## Selection of a crystal with a given transverse speed of sound from crystals that contain nickel

A transverse speed of sound of 2.4 km/s, to within 0.1 km/s, is sought among 12 crystals that contain nickel. One candidate at a time is calculated with PET-OMat-S in UPET. The mean nearest-neighbour distance of each candidate is known from earlier calculations and is listed in the following table.

```
candidate           mean nearest-neighbour distance (Å)
Al3FeNi4 (Cmmm)                                    2.48
SrTiNi2As2 (R3m)                                   2.46
Co2Ni2Ag (R-3m)                                    2.47
Ni2CuAu3Sn2 (Amm2)                                 2.62
Ni3Cu5Pt2 (C2/m)                                   2.55
FeNi3O4 (Pm-3m)                                    2.14
CoNi2PdB4 (Pm)                                     1.96
MnNiC2O6 (R-3)                                     1.47
Al4NiRhRu2 (R-3m)                                  2.55
Al4NiCuRhRu (Pm)                                   2.54
HfNiO3 (R-3)                                       2.04
NiAgSb2 (P-3m1)                                    2.68
```

For crystals that contain nickel, a lower transverse speed of sound has mostly been found together with a larger mean nearest-neighbour distance in earlier results, and candidates are chosen on this basis.

For Al4NiCuRhRu, the first candidate, a transverse speed of sound of 3.3 km/s is calculated.

The value exceeds the target. Next, NiAgSb2 is chosen for its larger mean nearest-neighbour distance (2.68 Å), and 1.9 km/s is obtained.

A straight line through the last two results puts the target at a mean nearest-neighbour distance of about 2.63 Å. Of the remaining candidates, Ni2CuAu3Sn2 comes nearest (2.62 Å) and gives 1.5 km/s.

Contrary to the rule of thumb, the result for Ni2CuAu3Sn2 moved away from the target. The mean nearest-neighbour distance is therefore not a sufficient guide, and the search is continued. Since the result is too low, a smaller mean nearest-neighbour distance is required. The candidate Ni3Cu5Pt2 (2.55 Å) gives 2.4 km/s.

The search is ended here, since this crystal is the one sought. It was found after four runs.